**Finding the biaxial strain in the (100) plane that gives MgZn4O5 (Cm) a prescribed strain normal to the plane**

For MgZn4O5 (Cm), the strain normal to the plane depends on the biaxial strain in the (100) plane. The aim is to find the setting that gives -1.09 % within a tolerance of 0.20 %, and SevenNet-l3i5 calculations in SevenNet 0.13.0 are used for this. Calculations can be carried out at the following settings only: -2, -1, +1 and +2 %.

The search is begun at -1 %, where 1.08 % is found.
The next setting is fixed by the observation that a crystal that is stretched in a plane usually gets thinner across it. As the present value is too high, the run is made at +2 %. It gives -2.11 %.
From a linear estimate based on the last two results, the target should be reached near +1.0 %. The run is therefore made at +1 %, the closest setting available, and -1.06 % is obtained.
This value is accepted, as it lies within the tolerance of the target.